The question here is at which share of P replaced by Sb the lattice parameter c of ZnSnP2 (I-42d) reaches 11.9143 Å, within 0.0700 Å. We answer it with HSE06 calculations in the unnamed code. For this question the available settings are 0, 25, 50, 75 and 100 %. Intermediate values cannot be run.

The first run, at 0 %, gives 11.3464 Å. Because the first run already sat at the end of the range and came out too low, every remaining setting lies on one side of it. We therefore continued with 25 % and obtained 11.6471 Å.

From the last two runs, a linear estimate gives about 47 %. At 50 %, the nearest available setting, the result is 11.9222 Å. That is close enough to the target of 11.9143 Å, and the search stops after three runs.